In this exercise, the pressure is varied until the mean nearest-neighbour distance of ReMoSe3S (P3m1) lies within 0.001 Å of 2.472 Å. The mean nearest-neighbour distance is calculated with PBE+D3(BJ) in VASP 6.6.1. For this exercise, the available settings are limited to 0, 1, 2 and 4 GPa.

At 0 GPa, the first run gives 2.479 Å. So far the result is too high, and it is known that pressure usually brings the atoms closer together. The search therefore continues with 2 GPa and obtains 2.472 Å. With this, the result is within the tolerance and we stop after two runs.